The question is at which biaxial strain in the (0001) plane the band gap of MgZnSe2 (P3m1) reaches 1.619 eV, within 0.008 eV. Calculations with PBE in GPAW answer it. Runs are available only at -1.6, -0.8, 0, +0.8 and +1.6 %.

At -0.8 %, the first run gives 1.597 eV. This lies below the target. A single run cannot show the trend, so the next run is at -1.6 %. The result is 1.617 eV. The target of 1.619 eV is reached within the tolerance. The search ends here after two runs.